This entry records a search among 13 crystals that contain fluorine for one with an effective electron mass of 0.143 mₑ, within 0.020 mₑ. Candidates are calculated one after another with PBE, using GPAW 26.7.0. These calculations start from structures that had already been relaxed with PBEsol. The candidates and their band gap, taken from earlier calculations, are shown below.

| candidate | structure | band gap (eV) |
|---|---|---|
| CsRbInAgF6 | F-43m | 1.856 |
| Li4NF | I4_1/a | 2.276 |
| LiPF6 | R-3 | 7.738 |
| LiAlPF | P6_3mc | 1.699 |
| Mg4H7F | Amm2 | 3.917 |
| Li2ZnCdF6 | R3 | 3.957 |
| K2SnF6 | P-3 | 5.420 |
| CsPbF3 | cubic perovskite | 2.659 |
| CsRbSnF6 | P3m1 | 5.576 |
| CsSrF3 | cubic perovskite | 6.471 |
| SnF2 | P2_12_12_1 | 3.228 |
| LiAsF6 | R-3 | 5.187 |
| CsCaF3 | cubic perovskite | 7.289 |

For crystals that contain fluorine, previous results suggest that the effective electron mass is mostly larger when the band gap is larger, and the candidates are chosen with this in mind. Starting with CsRbSnF6, the result is 0.662 mₑ. Too high, so LiAlPF is chosen next for its smaller band gap of 1.699 eV. Its result is 0.142 mₑ. With this result the crystal sought has been found, and the search ends.